# Determination of the thickness of a film with (10-10) faces at which CdTe (wurtzite) attains a given minimum direct gap

At what thickness of a film with (10-10) faces does the minimum direct gap of CdTe (wurtzite) come to 1.043 eV? A result within 0.030 eV is accepted, and each run is made with LDA in VASP. Before the values were computed, the structures were relaxed with PBEsol. Only a limited set of settings is available for the calculations, namely 4, 7.9, 11.9 and 15.9 Å.

First, the calculation is carried out at 4 Å. The result is 1.695 eV. The first run is made at an extreme setting and yields a value that is too high. The remaining settings all lie on one side of it, so 11.9 Å is chosen next. The result is 1.165 eV.

The change was in the right direction but too small. A run at 15.9 Å, further along, yields 1.046 eV. This value is accepted, as it lies within the tolerance of the target.